Search over share of Sc replaced by Y for a target lattice parameter b of Sc2AsTe (R-3m)

Wanted is the share of Sc replaced by Y at which the lattice parameter b of Sc2AsTe (R-3m) comes to 4.103 Å, give or take 0.010 Å. The answer comes from calculations with r2SCAN in the unnamed plane-wave code. Runs are possible only at 0, 33.3, 50, 83.3 and 100 %.

The first run is at 83.3 % and gives 4.166 Å. This is too high. One run does not show which way to go, so a second run follows at 33.3 %. It gives 4.061 Å.

By a straight line through the last two results, the target lies at about 53 %. The nearest setting available is 50 %. There the result is 4.100 Å. This is within the tolerance of the target. The search ends with three runs in total.